**Finding a set electron affinity among films with (010) faces**

Task: among 12 films with (010) faces, find one with an electron affinity of 4.04 eV, within 0.06 eV. Method: PBEsol. Program: GPAW. One candidate per run.

Earlier calculations give the band gap of each candidate. The table lists them.

\begin{tabular}{lrrr}
\hline
candidate & crystal structure & film & band gap (eV) \\
\hline
SiSn(010) & Cm & 4.2 Å, H-capped & 1.8 \\
Al4AsP3(010) & Cm & 7.8 Å & 1.2 \\
ZnCd3Se4(010) & Cm & 8.4 Å & 1.6 \\
AgBi2S3Br(010) & P2\_1/m & 4.0 Å & 1.4 \\
AlIn5As6(010) & Cm & 6.4 Å & 0.5 \\
InTe(010) & C2/m & 8.8 Å & 0.5 \\
Ga3InSbAs3(010) & Cm & 8.3 Å & 0.9 \\
LiC(010) & Immm & 21.7 Å & 2.6 \\
TaAlO4(010) & Pbcn & 16.9 Å & 3.2 \\
GeSnN2(010) & Ima2 & 7.7 Å & 1.2 \\
ZrHfS4(010) & P2\_1/c & 9.4 Å & 0.7 \\
NaAgH2F4(010) & C2/m & 3.5 Å & 3.2 \\
\hline
\end{tabular}

Guide for the search: in earlier results for films with (010) faces, the electron affinity is mostly smaller where the band gap is larger.

1. The search starts with LiC(010). Result: 3.66 eV.
2. The last result is too low, so the search moves to a smaller band gap. SiSn(010) (1.8 eV) gives 2.99 eV.
3. SiSn(010) moved the value away from the target, against the rule of thumb. The band gap alone does not decide the result. The search continues. To bring the result up, a crystal with a smaller band gap is needed, and AlIn5As6(010), with a band gap of 0.5 eV, gives 4.57 eV.
4. A straight line through the last two results puts the target at a band gap of about 0.9 eV. Of the candidates left, Ga3InSbAs3(010) comes nearest with 0.9 eV, and it gives 4.00 eV.

It meets the target of 4.04 eV within the tolerance. The search stops after four runs.